Goal: a shear modulus of 3.6 GPa, with a tolerance of 0.7 GPa. Candidates: 10 crystals that contain tellurium. Method: PBE in CP2K 2026.2, one crystal per run.

Known from earlier calculations, the volume per atom values of the candidates are as follows.

```
candidate           volume per atom (Å³)
Cs2TeI6 (Fm-3m)                   49.426
SrLi3InTe4 (P-43m)                34.190
ZnTe (zinc blende)                29.799
Cd2TeS (P-4m2)                    31.360
ZrWTe8 (P422)                     31.376
Zn4TeSeS2 (Pm)                    23.370
ScAuTe2 (R3m)                     33.300
Y2Te2S (P-6m2)                    34.155
CuAgGeTe3 (Cm)                    30.587
Li3NbTeS3 (R3m)                   30.229
```

Among crystals that contain tellurium, those with a larger volume per atom mostly have a lower shear modulus, according to earlier results. The choice follows that. First up: ZnTe. Result: 22.5 GPa. Above target, so SrLi3InTe4 is chosen for its larger volume per atom of 34.190 Å³. It yields 7.8 GPa. The last result is above the target, so the search moves to a larger volume per atom. Cs2TeI6, with 49.426 Å³, gives 3.9 GPa. Done in three runs: this crystal is the one that was looked for.